The band gap of W3MoO12 (P4) depends on the biaxial strain in the (001) plane. Which biaxial strain in the (001) plane gives 2.404 eV, within 0.008 eV? HSE06@PBE calculations in GPAW are used to find out. Before these calculations, all structures had been relaxed with PBEsol. Runs are available only at -1.5, -1, -0.5 and 0 %.

Run 1 at 0 % gives 2.348 eV.

First run: extreme setting, value too low. Remaining settings lie on one side. Run at -0.5 % gives 2.399 eV. This meets the target of 2.404 eV. No further runs.